I tried to determine the pressure at which K3Sb (Fm-3m) reaches a minimum direct gap of 2.4 eV, allowing a deviation of 0.1 eV. All runs were done with G0W0@LDA in ABINIT 10.8.3. All structures were taken from an earlier relaxation with LDA. I could only run the calculations at 0, 1, 2, 3 and 4 GPa.

I started at 0 GPa and got 1.8 eV. The starting setting was already at the limit of the range, and the value was too low, so only one direction was left to search. The run with 2 GPa gave 2.4 eV. The result is within the tolerance, which ended the search after two runs.